Calculations with PBE0@PBE in GPAW 26.7.0 were made to find at which pressure the minimum direct gap of Si2Ge (Imma) would come to 2.09 eV, with a tolerance of 0.01 eV. The crystal structures had been relaxed beforehand with PBEsol. No settings other than 0, 1.5, 3, 4.5 and 6 GPa could be used for the runs.

Starting at 0 GPa, the calculation gave 2.18 eV. The first run used the extreme setting at one end of the available range, and its value was already too high. Only settings on one side of it could therefore bring the value down, and the next run used 1.5 GPa, which gave 2.16 eV. By a linear estimate through the last two points, the target lay at about 6.8 GPa. At 6 GPa, the nearest setting that could be used, the result was 2.09 eV. This result met the target of 2.09 eV within the tolerance, which ended the search after three runs.